Finding the strain along [001] under uniaxial stress at which BiSb (P2_1/m) reaches a target volume per atom

The question is at which strain along [001] under uniaxial stress the volume per atom of BiSb (P2_1/m) reaches 34.27 Å³, within 0.03 Å³. This can be answered with calculations using PBE in VASP 6.6.1. Of all the settings one might want, only -3, -2, -1 and 0 % can actually be computed.

I started at −1 %, which gives 34.54 Å³. So far the result is too high, and because stretching a crystal usually gives it more volume, the search moves to −3 %. That run gives 34.07 Å³.

A linear estimate based on the last two runs suggests −2.1 %. The closest setting is −2 %, and the calculation there gives 34.26 Å³. That is within tolerance of the target, so the search stops here.